The task is to find, among 13 films that contain sodium, a crystal whose electron affinity is 2.1 eV, allowing a deviation of 0.1 eV. We calculate the candidates one after another with PBE in GPAW.

For each candidate, the band gap is known from earlier calculations and is shown below.

\begin{tabular}{lrrr}
\hline
candidate & crystal structure & film & band gap (eV) \\
\hline
Na3I2Cl(11-20) & P-3m1 & 8.8 Å & 3.40 \\
Na2BrF(110) & P4/mmm & 14.0 Å & 4.38 \\
CsNaF2(11-20) & R-3m & 5.7 Å & 4.02 \\
NaAuO2(100) & C2/m & 8.9 Å & 0.91 \\
Na3ScCl6(010) & P2\_1/c & 14.4 Å & 3.40 \\
KNaTe(001) & Pnma & 18.7 Å & 1.82 \\
Na4ZrCO6(100) & C2 & 14.0 Å & 2.90 \\
Na4AgCl5(100) & Immm & 8.0 Å & 2.51 \\
KNa2I3(001) & – & 11 Å, Na at the surface & 3.36 \\
NaCuCl2(11-20) & P3m1 & 4.1 Å & 1.70 \\
Na3HF2(001) & C2/m & 19.0 Å & 3.84 \\
Na3PSe4(001) & P-42\_1c & 11.2 Å & 1.52 \\
Na5I2Cl3(100) & C2/m & 12.3 Å & 3.71 \\
\hline
\end{tabular}

Earlier results for films that contain sodium show that those with a larger band gap mostly have a smaller electron affinity. We use this trend to guide our choice.

To begin with, we calculate Na3I2Cl(11-20) and find an electron affinity of 2.4 eV.

Because this is too high, the next run is for Na5I2Cl3(100), a crystal with a larger band gap (3.71 eV). It yields 3.0 eV.

The result for Na5I2Cl3(100) has moved away from the target, contrary to the rule of thumb. This shows that the band gap is not the only factor that matters. We are above the target, so we look for a larger band gap. The choice falls on Na2BrF(110), with 4.38 eV, which gives 2.1 eV.

This meets the target: Na2BrF(110) gives 2.1 eV. The search required three runs.